**Finding the biaxial strain in the (001) plane that gives Ni2Pd2Si3Ge (Pm) a chosen density**

The aim is to find the biaxial strain in the (001) plane at which Ni2Pd2Si3Ge (Pm) has a density of 7.265 g/cm³, to within 0.010 g/cm³. Each trial setting is calculated with WC using SIESTA. Runs are available at -1.5, 0, +1.5 and +3 % and at no other settings.

A first calculation at 0 % returns 7.351 g/cm³. The value obtained so far is too high. Since stretching a crystal usually lowers its density, the next run uses +3 %, which gives 7.170 g/cm³.

Drawing a straight line through the last two points puts the target near +1.4 %. We run the closest available setting, +1.5 %, and obtain 7.264 g/cm³. This is within the tolerance, so the search is complete.